## Share of Cd replaced by Mg required for a given effective hole mass in Cd3Se2S (Cmc2_1)

Calculations (r2SCAN, VASP) are used to find at which share of Cd replaced by Mg the effective hole mass of Cd3Se2S (Cmc2_1) equals 0.67 mₑ, to within 0.02 mₑ. The available settings are limited to 0, 33.3, 66.7, 83.3 and 100 %.

A first run at 33.3 % gives 0.45 mₑ. Too low, but one run does not show which way to go. At 66.7 %, 0.58 mₑ is obtained. A straight line through the last two runs reaches the target at about 90 %. The nearest available setting, 83.3 %, gives 0.63 mₑ. By a straight line through the two latest results, the target lies at about 97 %. The run at 100 %, nearest to it, gives 0.68 mₑ. This meets the target of 0.67 mₑ within the tolerance. No further runs were made.